In this example we search 10 crystals of space group Imm2 for one with a formation energy of -0.6886 eV/atom, within 0.0500 eV/atom. Each candidate's formation energy is calculated in turn with PBEsol+D3(BJ) in SIESTA 5.4.2. Before we begin, it helps to look at the volume per atom of each candidate, known from earlier calculations.

```
candidate   volume per atom (Å³)
In3As2P                   26.933
GaIn4Sb5                  32.762
CaSi6N8                   11.480
Ga3As2P                   21.625
BaSrPb2O6                 15.276
AlIn2SbAs2                28.034
Ga2InAs3                  24.214
GaIn4SbAs4                27.897
Ga2InN3                   12.585
Zn3SeS2                   20.161
```

For crystals of space group Imm2, earlier results suggest that the formation energy is mostly higher where the volume per atom is larger. This is our guide in choosing the next candidate.

The first candidate is AlIn2SbAs2. Its formation energy comes out as -0.1289 eV/atom.

That is too high, so we pick a crystal with a smaller volume per atom: Ga3As2P, whose volume per atom is 21.625 Å³. It gives -0.3080 eV/atom.

We are above the target, so we go to BaSrPb2O6, whose volume per atom is smaller at 15.276 Å³. This gives -1.9832 eV/atom.

If we draw a straight line through the last two results, the target falls at a volume per atom of roughly 20.183 Å³. The closest remaining candidate is Zn3SeS2 (20.161 Å³), which gives -0.6842 eV/atom.

This lies within the tolerance, so we have found our crystal after four runs.